### Biaxial strain in the (001) plane at which Li2O (antifluorite) attains the wanted density

The biaxial strain in the (001) plane at which the density of Li2O (antifluorite) reaches 2.13 g/cm³ within 0.01 g/cm³ is sought. It is determined by LDA calculations with VASP. Calculations can be carried out only at -2, -1, 0, +1 and +2 %.

A first run is made at 0 %, giving 2.17 g/cm³. It is known that stretching a crystal usually lowers its density. With the current value too high, +2 % was therefore chosen next, and 2.10 g/cm³ was obtained.

A straight line through the last two runs reaches the target at about +1.1 %. The nearest available setting is +1 %, which gives 2.13 g/cm³. This is within the tolerance, and the search ends.